The mean nearest-neighbour distance of TiAlMo6 (Pm-3) and the strain along [111] under uniaxial stress needed to reach a given value

The question for TiAlMo6 (Pm-3) is this: at which strain along [111] under uniaxial stress does its mean nearest-neighbour distance come to 2.5776 Å, within 0.0007 Å? Calculations with RPBE in SIESTA 5.4.2 will tell us. Here the choice is limited: a run can be performed at -3, -1.5, 0, +1.5 and +3 %, and at no other setting.

The search opens with a run at 0 %, which gives 2.5916 Å. So far the result is too high. Physics tells us that stretching a crystal usually moves its atoms apart, and following that hint we move to −1.5 %, where the value comes out at 2.5844 Å. A straight line through the last two runs reaches the target at about −2.9 %. The nearest available setting is −3 %, which gives 2.5777 Å. This meets the target of 2.5776 Å within the tolerance, which brings the search to an end.